### Picking one of the crystals that contain antimony by its estimated Vickers hardness

There are 11 crystals that contain antimony to choose from. The target is an estimated Vickers hardness of 5.96 GPa, with a tolerance of 0.07 GPa. The candidates are calculated one after another with PET-MAD-S 1.6 in UPET 0.3.1. For each candidate, the bulk modulus is already known from earlier work. The table shows these values.

```
candidate,structure,bulk modulus (GPa)
AlInSbAs,Pmm2,53.8
Al2GaIn2Sb5,R3m,46.7
In2SbAs,R3m,48.4
Al5GaSb2As4,Pmm2,60.5
AlSb,zinc blende,51.0
Al5InSbAs5,Pm,61.5
Al5SbAs2P2,Imm2,68.2
Al3GaSb2As2,Pmm2,58.3
GaInSbAs,P3m1,52.1
Ga5Sb3P2,R3m,57.5
Al2In2SbAs3,Pmm2,58.0
```

Among crystals that contain antimony, a higher bulk modulus mostly goes with a higher estimated Vickers hardness. This is known from earlier results. It helps us choose the next candidate. I started with Al5InSbAs5. The calculation gives 5.19 GPa. The result falls short of the target. The next crystal needs a higher bulk modulus. Al5SbAs2P2 fits this with 68.2 GPa. Its result is 5.94 GPa. The result lies within the tolerance. This crystal is the answer, found after two runs.